Selection of a candidate from crystals that contain silicon on the basis of mean nearest-neighbour distance

The aim of this search is to identify, among 10 crystals that contain silicon, one whose mean nearest-neighbour distance equals 2.67 Å to within 0.03 Å. Each candidate was calculated individually with GPAW at the r2SCAN level. The following table gives the known mean atomic mass for every candidate.

```
candidate   structure  mean atomic mass (u)
WSiSn              Cm                   110
Ni4SiGe         P-6m2                    56
HfSiC2          P-4m2                    58
CaIn2Si2         P4mm                    65
Hf2Si3Ge           C2                    86
SiO2             Ama2                    20
HfTiSiGe           Pm                    82
Si2Ge3Pb2C         Pm                    88
Si3Bi5          Pm-3m                   141
CoNiSi4          Pmmn                    38
```

Among crystals that contain silicon, a higher mean atomic mass has in earlier results mostly gone with a larger mean nearest-neighbour distance. The selection of candidates was guided accordingly.

The first calculation, for Si2Ge3Pb2C, yields a mean nearest-neighbour distance of 2.25 Å.

Being below the target, this result points to a higher mean atomic mass. WSiSn, with 110 u, was therefore calculated next and gives 2.67 Å.

At 2.67 Å, WSiSn fulfils the target of 2.67 Å, and the search ends after two runs.